Search among crystals of two elements for a set density of states near the Fermi level

Question: which of 8 crystals of two elements has a density of states near the Fermi level of 0.799 states/eV per atom, within 0.020 states/eV per atom? The density of states near the Fermi level is calculated for one candidate at a time, with rSCAN in GPAW. Before these calculations, all structures had been relaxed using rev-vdW-DF2. Listed below is the mean atomic mass of every candidate, known in advance.

| candidate | mean atomic mass (u) |
|---|---|
| FeTe (P4/nmm) | 92 |
| Ga4P (P-43m) | 62 |
| FeI2 (CdI2 type) | 103 |
| FeCl2 (CdI2 type) | 42 |
| Ga4As (P-43m) | 71 |
| FeTe (NiAs type) | 92 |
| FeBr2 (CdI2 type) | 72 |
| FeTe (rock salt) | 92 |

Choice of candidate uses a trend from earlier results: among crystals of two elements, those with a higher mean atomic mass mostly have a higher density of states near the Fermi level.

The first calculation, for Ga4P, gives 0.342 states/eV per atom. To bring the value up, FeBr2 is chosen (mean atomic mass 72 u, higher). Result: 0.785 states/eV per atom. Match found. The search ends with this crystal.